Using MACE-MPA-0 in MACE 0.3.16, we look for the share of Ni replaced by Pt that brings the density of MnFeNi5Pd (Amm2) to 8.8 g/cm³, within 0.4 g/cm³. Here the calculation accepts only a few settings, namely 0, 40, 60, 80 and 100 %.

Our first setting is 100 %. It gives 16.4 g/cm³. Our first choice is the setting at one end of the range, and the result is too high. Only one side is left to search. We continue with 60 %, which gives 13.7 g/cm³. The value approaches the target but does not reach it. At 40 %, further along, we get 12.2 g/cm³. That brings us closer without reaching the target. We go further, to 0 %, which gives 8.9 g/cm³. With this value inside the tolerance, the search is complete after four runs.

For reference, the table sets out all the runs so far, from first to last.

\begin{tabular}{lr}
\hline
share replaced (\%) & density (g/cm³) \\
\hline
100 & 16.4 \\
60 & 13.7 \\
40 & 12.2 \\
0 & 8.9 \\
\hline
\end{tabular}